Selection of a crystal by effective electron mass from crystals that contain germanium

Among 9 crystals that contain germanium, the search looks for an effective electron mass of 0.36 mₑ, allowing 0.01 mₑ. Each candidate is calculated separately with r2SCAN in GPAW. The geometries had been relaxed with PBEsol before the present calculations.

Known values of the band gap, from previous calculations, for all candidates:

| candidate | band gap (eV) |
|---|---|
| Ge2Bi2Te5 (Cm) | 0.329 |
| CsGeI2Br (Cm) | 0.814 |
| HfGeO4 (Cmmm) | 2.215 |
| MgZnGeSnO6 (R3) | 3.058 |
| Li2GeO3 (Cmc2_1) | 4.386 |
| SiGe2S6 (C2) | 1.949 |
| GeF2 (P2_12_12_1) | 4.369 |
| GeSnO4 (I4_1md) | 1.733 |
| GeSnS2 (Pm) | 0.498 |

For crystals that contain germanium, earlier results link a larger band gap to a larger effective electron mass in most cases. Candidates are chosen with this in mind.

Run 1: Ge2Bi2Te5, with an effective electron mass of 0.16 mₑ.

Too low. A crystal with a larger band gap is chosen, GeSnO4 (1.733 eV), and gives 0.22 mₑ.

This is too low, so the next candidate has a larger band gap: HfGeO4, with 2.215 eV. It gives 0.36 mₑ.

With this result inside the tolerance, the crystal is identified and the search is complete after three runs.